The target is an ionisation energy of 4.89 eV, within 0.08 eV. The candidates are 8 films that contain oxygen. They are calculated one after the other with PBE in CP2K. The mean nearest-neighbour distance of every candidate has been calculated before. These values appear in the table.

```
candidate,crystal structure,film,mean nearest-neighbour distance (Å)
Ga2O3(0001),R-3c,9.0 Å,1.905
Ti3Se2O4(001),–,"7 Å, Se at the surface",2.046
ScAlO3(001),Pnma,9.9 Å,1.928
CeO2(111),fluorite,6.2 Å,2.345
CaTiTeO2(11-20),P3m1,7.3 Å,2.111
NbNO(100),I4_1md,7.8 Å,1.924
TaAlO4(110),C2/m,3.6 Å,1.847
HfO2(100),P4_2/nmc,7.2 Å,2.001
```

Earlier work on films that contain oxygen links mean nearest-neighbour distance to ionisation energy. A larger mean nearest-neighbour distance mostly comes with a lower ionisation energy. The choice of candidates follows this. TaAlO4(110) is calculated first and gives 7.32 eV. Since the result is too high, the next choice is CaTiTeO2(11-20), with a larger mean nearest-neighbour distance of 2.111 Å. The calculation gives 3.74 eV. The last two results, joined by a straight line, suggest a mean nearest-neighbour distance of about 2.026 Å. Next is Ti3Se2O4(001), whose mean nearest-neighbour distance of 2.046 Å comes nearest. It gives 5.98 eV. The range from 2.046 Å to 2.111 Å is where the wanted mean nearest-neighbour distance should lie. That range follows from the results so far and the rule that guided the search. It contains no untried candidate. The closest result was 5.98 eV, for Ti3Se2O4(001). The search ends here without a match.